Among 13 films with (110) faces, we look for one with an electron affinity of 2.296 eV, to within 0.070 eV. Candidates are calculated one after another with PBEsol in Quantum ESPRESSO.

Before the search, the band gap of each candidate is known from previous calculations, as listed below.

```
candidate	crystal structure	film	band gap (eV)
SiGeO4(110)	C222_1	15.0 Å	4.2
MgO(110)	rock salt	14.9 Å	2.2
NaPN2(110)	I-42d	8.8 Å	2.9
SiSn(110)	zinc blende	12.7 Å, H-capped	0.9
Cs2PtH6(110)	Fm-3m	12.5 Å	3.7
TaRhO4(110)	I4_1md	9.5 Å	0.4
YSc4N5(110)	I4/m	5.1 Å	1.1
Ga2AsP(110)	–	8 Å, As at the surface	0.9
NaI(110)	rock salt	11.3 Å	3.2
ZrHfO4(110)	I4_1/a	5.4 Å	2.9
CuCl(110)	zinc blende	5.6 Å	1.4
AlN(110)	rock salt	11.5 Å	1.2
Ge(110)	diamond	10.1 Å, H-capped	0.6
```

Among films with (110) faces, a larger band gap mostly goes with a smaller electron affinity, as earlier results show. The search uses this to pick candidates. For the first candidate, Ga2AsP(110), the result is 4.088 eV. This is too high, so the next candidate has a larger band gap: NaPN2(110), at 2.9 eV. It gives 2.306 eV. This is the crystal sought. It was found after two runs.